At which biaxial strain in the (001) plane does the maximum zone-centre phonon frequency without LO shift of WO3 (P4/nmm) come to 992.47 cm⁻¹, within 6.00 cm⁻¹? We answer this with calculations using PET-MAD-S 1.6 in UPET. Only the settings -1.6, -0.8, 0, +0.8 and +1.6 % were available for the calculations.

We start at 0 %, which gives 1025.23 cm⁻¹. Since the value is too high and one run leaves the direction open, we add a run at +0.8 %, giving 993.24 cm⁻¹. That is close enough to the target of 992.47 cm⁻¹, and the search stops after two runs.